**A screen of films that contain sodium for a chosen electron affinity**

Among 14 films that contain sodium, we look for one whose electron affinity comes to 1.072 eV, with a tolerance of 0.100 eV. We compute the electron affinity candidate by candidate, using HSE06@PBE in GPAW. For the geometry, we rely on a prior relaxation with PBEsol.

Earlier calculations give the band gap of each candidate, as listed below.

```
candidate,crystal structure,film,band gap (eV)
NaN3(100),C2/m,14.8 Å,5.412
Na5Br2Cl3(100),C2/m,18.2 Å,5.659
NaBiSe2(11-20),R3m,7.4 Å,2.159
NaLiAl2Se4(100),C222_1,9.1 Å,2.039
BaNaP(10-10),P-62m,6.8 Å,1.086
NaLi2H3(10-10),P-3m1,10.5 Å,3.037
NaH(001),rock salt,12.0 Å,4.109
NaLaO2(001),I4_1/amd,8.5 Å,3.302
Cs2NaBr3(11-20),P-3m1,9.5 Å,4.975
Na3YCl6(11-20),R-3,14.1 Å,6.073
NaF(110),rock salt,13.1 Å,6.971
NaGaTe2(101),I4/mcm,13.0 Å,1.391
NaSbTeSe(11-20),R3m,6.3 Å,1.091
Na3PTeS3(001),–,"14 Å, Te at the surface",2.567
```

To choose the next candidate, I rely on earlier results for films that contain sodium: those with a larger band gap mostly have a smaller electron affinity. The search opens with Cs2NaBr3(11-20), which gives 1.409 eV. This is above the target, so we pick a crystal with a larger band gap next: Na5Br2Cl3(100), with a band gap of 5.659 eV. It gives 1.688 eV. With Na5Br2Cl3(100), the result moves the wrong way, contrary to the rule of thumb. This shows that more than the band gap matters, so we keep searching. Because the result is too high, we move to a larger band gap and choose NaF(110) (6.971 eV). Its result is 1.108 eV. This matches 1.072 eV within the tolerance, so the search ends here after three runs.